The aim is to find the biaxial strain in the (0001) plane at which the band gap of BN (R3m) comes to 3.95 eV, within 0.01 eV, using GFN1-xTB calculations in tblite. The accessible settings are limited to -1, 0, +1 and +2 %, and no intermediate values can be run.

The search starts at 0 %, which gives 4.03 eV. Since the value is too high and a single run gives no direction, a second run follows at +1 %, giving 3.95 eV. That result lies within the tolerance, so the search stops here after two runs.